For GeSnTe2 (Cm), the volume per atom depends on the biaxial strain in the (100) plane. Using LDA in GPAW 26.7.0, we search for the biaxial strain in the (100) plane that gives 27.39 Å³, within 0.02 Å³. Consider only -1.5, -1, -0.5 and 0 %, since runs at any other setting are not possible here.

Start with -0.5 %. The result is 27.47 Å³. With the value too high, the next setting is chosen on the side indicated by the fact that stretching a crystal usually gives it more volume. This is -1.5 %, and the result is 27.33 Å³. A linear estimate based on the last two runs gives about -1.07 %. At -1 %, the nearest available setting, the result is 27.42 Å³. The search ends without a setting that meets the target 27.39 Å³. The results for the neighbouring settings -1.5 % and -1 % bracket it, yet both lie outside the tolerance. Setting -1 % comes closest, with 27.42 Å³. By linear interpolation, the target would be reached at about -1.17 %.